### Screening crystals that contain aluminium for a set value of shear modulus

We look for a crystal among 10 crystals that contain aluminium with a shear modulus of 30.3 GPa, to within 2.0 GPa. Each run covers one candidate, with PET-OMat-S in UPET 0.3.1.

Earlier calculations have already provided the formation energy of every candidate:

| candidate | formation energy (eV/atom) |
|---|---|
| SrEuAl8 (Cmmm) | -0.27 |
| AlGa2BiP4 (Pm) | -0.19 |
| AlGa2In3Te6 (Cm) | -0.26 |
| Al4CuPd (P4/mmm) | -0.27 |
| AlGa2Sb2As (Imm2) | -0.21 |
| Zr2AlN (P6_3/mmc) | -1.13 |
| TaCrAlC (P6_3mc) | -0.32 |
| Al4AsP3 (P6_3mc) | -0.59 |
| Al3CoPtRh (Immm) | -0.86 |
| AlCo2Pt (I4/mmm) | -0.36 |

For crystals that contain aluminium, earlier results link a higher formation energy mostly to a lower shear modulus. The next candidate is chosen accordingly.

Run 1, AlCo2Pt: 57.3 GPa. This is too high, so next is a crystal with a higher formation energy: AlGa2BiP4, with -0.19 eV/atom. It gives 21.5 GPa. A linear estimate from the last two results places the target near a formation energy of -0.23 eV/atom. The closest remaining candidate is AlGa2Sb2As, at -0.21 eV/atom, which gives 31.4 GPa. At 31.4 GPa, AlGa2Sb2As meets the target after three runs.